At which share of Ta replaced by Nb does K3Ta3B2O12 (P-62m) have a lattice parameter a of 8.8129 Å, to within 0.0009 Å? We address this with PBEsol calculations in Quantum ESPRESSO. Only the settings 0, 33.3, 66.7 and 100 % were available for the runs.

We begin at 0 %. The result is 8.8068 Å.

Since the first setting lies at one end of the range, a result that is too low leaves only one side open. The search moves to 66.7 %. This run gives 8.8150 Å.

Since the target falls between the values at 0 % and 66.7 %, we run at 33.3 %. This gives 8.8104 Å.

No setting meets the target of 8.8129 Å. The neighbouring settings 33.3 % and 66.7 % give results on either side of it, but neither lies within the tolerance. The closer of the two is 66.7 %, with 8.8150 Å. A straight line between the two results reaches the target at about 51 %.